For Al2O3 (R3m), the task is to locate the biaxial strain in the (0001) plane that gives a band gap of 3.80 eV, with a tolerance of 0.02 eV. The runs are done with PBEsol in the unnamed plane-wave code. Runs exist for -0.75, 0, +0.75 and +1.5 % and for no other settings, so the question has to be answered on this grid.

The first run, at +0.75 %, gives 3.93 eV. We are above the target, and with only one run the way forward is not clear. At +1.5 % the value is 3.80 eV. Since this lies within the tolerance, no further runs are needed. In total the search took two runs.